Candidates: 8 films with (110) faces that contain carbon. Target work function: 4.06 eV, within 0.04 eV. Method: PBEsol in GPAW 26.7.0, one candidate at a time.

Each candidate has a mean nearest-neighbour distance from earlier calculations. These are listed below.

```json
[
  {"candidate": "ZrTi2CN2(110)", "crystal structure": "I4mm", "film": "4.4 Å", "mean nearest-neighbour distance (Å)": 2.079},
  {"candidate": "HfTaC2(110)", "crystal structure": "P4/mmm", "film": "6.8 Å", "mean nearest-neighbour distance (Å)": 2.207},
  {"candidate": "Ge3C2(110)", "crystal structure": "Imm2", "film": "4.9 Å", "mean nearest-neighbour distance (Å)": 2.004},
  {"candidate": "TiTaC2(110)", "crystal structure": "P4/mmm", "film": "6.6 Å", "mean nearest-neighbour distance (Å)": 2.134},
  {"candidate": "Ta2VC3(110)", "crystal structure": "–", "film": "9 Å, V at the surface", "mean nearest-neighbour distance (Å)": 2.106},
  {"candidate": "Si2C(110)", "crystal structure": "Imma", "film": "7.6 Å", "mean nearest-neighbour distance (Å)": 1.785},
  {"candidate": "TiNbC2(110)", "crystal structure": "P4/mmm", "film": "6.6 Å", "mean nearest-neighbour distance (Å)": 2.132},
  {"candidate": "NbC(110)", "crystal structure": "zinc blende", "film": "8.5 Å", "mean nearest-neighbour distance (Å)": 2.028}
]
```

The choice is guided by earlier results for films with (110) faces that contain carbon. There, a larger mean nearest-neighbour distance usually means a smaller work function.

Ta2VC3(110) is calculated first. It gives 4.46 eV.

Too high. HfTaC2(110), with a larger mean nearest-neighbour distance of 2.207 Å, comes next. It yields 3.45 eV.

A straight line through the last two results puts the target at a mean nearest-neighbour distance of about 2.146 Å. Of the remaining candidates, TiTaC2(110) comes nearest, at 2.134 Å. It gives 3.73 eV.

The result is too low. Next is TiNbC2(110), with a smaller mean nearest-neighbour distance (2.132 Å). It gives 3.77 eV.

The target of 4.06 eV was not reached. The results point to a mean nearest-neighbour distance between 2.106 Å and 2.132 Å for the wanted crystal. This follows from the rule that guided the search. No untried candidate has a mean nearest-neighbour distance in that window. The best result was 3.77 eV, for TiNbC2(110).